**TaNb2VO10 (Pm) and strain along [010] under uniaxial stress: a step-by-step search for a wanted minimum direct gap**

Here we search for the strain along [010] under uniaxial stress that brings the minimum direct gap of TaNb2VO10 (Pm) to 2.09 eV, to within 0.01 eV. Each trial is a calculation with r2SCAN in VASP 6.6.1. Only -2, -1, 0, +1 and +2 % are available as settings for the runs, and any answer must be chosen from among them.

The first run is made at 0 % and gives a value of 2.04 eV. The value falls short of the target, but we need a second point to see the trend. At −2 % we obtain 2.14 eV. A straight line through the last two runs reaches the target at about −1.0 %. The nearest setting available is −1 %, and it gives 2.09 eV. This is close enough to 2.09 eV to count as a match, so no further runs are needed. In total we made three runs.